Find which of 13 crystals that contain silicon has a density within 0.20 g/cm³ of 8.90 g/cm³. Each candidate is calculated in turn, using r2SCAN in the unnamed plane-wave code.

The table gives the known mean atomic mass of each candidate.

| candidate | mean atomic mass (u) |
|---|---|
| CdSiN2 (P-6m2) | 42 |
| YAlSi2O7 (C2) | 26 |
| VPtRu3Si5 (P4mm) | 69 |
| HfSi (Cmmm) | 103 |
| Co2PdRuSi8 (Pmm2) | 46 |
| MgCo6Si2Ge4 (P-6m2) | 56 |
| SiGe3Sn2 (Imm2) | 81 |
| NiPdSi2 (Pmc2_1) | 55 |
| Zr2NbSi2 (P4/mbm) | 66 |
| Na2La2Si3O10 (I4/mmm) | 33 |
| HfTa3Si4 (Pmmm) | 104 |
| WMoSi2C4 (P3m1) | 48 |
| Pt4Si5Ge3 (P-43m) | 95 |

In earlier results for crystals that contain silicon, the mean atomic mass and density mostly rise together, a higher mean atomic mass going with a higher density. This shapes the choice.

First, HfTa3Si4: 10.83 g/cm³. Too high. We therefore take VPtRu3Si5, whose mean atomic mass is lower (69 u), and obtain 8.97 g/cm³. We have found the crystal matching 8.90 g/cm³, after two runs.